We sought the strain along [1-100] under uniaxial stress at which the mean nearest-neighbour distance of VWS4 (P-6m2) reaches 2.3694 Å, within 0.0004 Å, using PBE+D3(BJ) calculations in VASP 6.6.1. Runs are available at -1, -0.5, 0, +0.5 and +1 % and at no other settings.

At +1 %, the calculated value is 2.3738 Å. The value obtained so far is too high. Since stretching a crystal usually moves its atoms apart, the next run was made at +0.5 %, which gives 2.3736 Å. The change is in the correct direction but too small. A run at -0.5 %, further along, gives 2.3694 Å. With the target of 2.3694 Å now matched within the tolerance, the search ends after three runs.

For completeness, the calculations are collected in the following table in chronological order.

<table>
<tr><th>strain (%)</th><th>mean nearest-neighbour distance (Å)</th></tr>
<tr><td>1</td><td>2.3738</td></tr>
<tr><td>0.5</td><td>2.3736</td></tr>
<tr><td>-0.5</td><td>2.3694</td></tr>
</table>